The goal is a mean nearest-neighbour distance of 2.4658 Å for Al2SbP (P-4m2), within 0.0005 Å, by adjusting the shear strain between [110] and [001]. The runs below were done with PET-OMAD-S in UPET. Runs can be set up at 0, +1.2, +2.4 and +3.6 %, but not at any setting other than these.

At 0 % the result is 2.4687 Å. The first run used a setting at one end of the range, and its value came out too high. That leaves only the settings on one side, so the next run uses +1.2 %. It gives 2.4655 Å. That counts as a match for the target, and the search is finished after two runs.